The question here is at which share of I replaced by Br the volume per atom of CsSnI3 (cubic perovskite) reaches 42.52 Å³, within 0.50 Å³. We answer it with rSCAN calculations in VASP. For this question the available settings are 0, 33.3, 66.7 and 100 %. Intermediate values cannot be run.

Our starting point is 33.3 %, which gives 45.81 Å³.

The result lies above the target, but a single run says nothing about the direction. A second run at 0 % gives 48.90 Å³.

Drawing a straight line through the last two results, we expect the target at about 69 %. The nearest setting we can use is 66.7 %, and it gives 42.84 Å³.

That is close enough to the target of 42.52 Å³, and the search stops after three runs.